Finding the pressure that gives CoW2B2 (Immm) a target density

We determine, through calculations with PBEsol in VASP 6.6.1, the pressure at which the density of CoW2B2 (Immm) equals 14.98 g/cm³ within 0.01 g/cm³. Because the runs could be performed only at 0, 2, 4 and 6 GPa, the search for the wanted value is restricted to these settings.

At 0 GPa, the initial run gives 14.74 g/cm³. The value so far was too low. Because pressure raises the density, the next run used 2 GPa, which gave 14.82 g/cm³. From the last two runs, a linear estimate puts the target at roughly 6.0 GPa. At 6 GPa, the closest setting available, the result is 14.98 g/cm³. The result falls within the tolerance, which ends the search after three runs.